The question here is at which strain along [010] under uniaxial stress the transverse strain of Y2TaNbO8 (P2) comes within 0.06 % of -0.28 %. I answered it with SevenNet-0 calculations in SevenNet 0.13.0. My runs can be set up at -3, -1.5, +1.5 and +3 % and nowhere else.

The first run, at +3 %, gives -0.54 %.

So far the value is too low. Since a crystal that is stretched in one direction usually shrinks across it, I moved to +1.5 %, which gives -0.29 %.

This is within the tolerance, so I ended the search here.